Searching crystals of space group P4mm for a given maximum zone-centre phonon frequency without LO shift

Target: a maximum zone-centre phonon frequency without LO shift of 331 cm⁻¹, give or take 10 cm⁻¹. Candidates: 9 crystals of space group P4mm. Method: SevenNet-l3i5 in SevenNet, one crystal per run.

For every candidate, the mean nearest-neighbour distance is available from earlier calculations. They are listed below.

\begin{tabular}{lr}
\hline
candidate & mean nearest-neighbour distance (Å) \\
\hline
TiAlCuPt & 2.6499 \\
TaNb2VO10 & 1.8815 \\
SrZrCu4Si4 & 2.4833 \\
PdPt2Si3 & 2.4770 \\
ScVSi2S2 & 2.5667 \\
Fe3NiPtIr & 2.4678 \\
CsKHCl & 2.9163 \\
LaCeTa2S2 & 2.7764 \\
Fe2Ag3Pd3 & 2.6855 \\
\hline
\end{tabular}

In earlier results for crystals of space group P4mm, mean nearest-neighbour distance and maximum zone-centre phonon frequency without LO shift mostly move in opposite directions: a larger mean nearest-neighbour distance, a lower maximum zone-centre phonon frequency without LO shift. That tells us where to look.

LaCeTa2S2 first. Its maximum zone-centre phonon frequency without LO shift is 225 cm⁻¹. Too low, so we go to a smaller mean nearest-neighbour distance: TiAlCuPt (2.6499 Å), which gives 277 cm⁻¹. Linear estimate from the last two results: a mean nearest-neighbour distance of about 2.5185 Å. The closest remaining candidate is SrZrCu4Si4 (2.4833 Å). Result: 351 cm⁻¹. A linear estimate puts the required mean nearest-neighbour distance at about 2.5283 Å. Among the remaining crystals ScVSi2S2, at 2.5667 Å, is nearest. Its result is 331 cm⁻¹. That matches the target of 331 cm⁻¹, so this crystal is the one, found after four runs.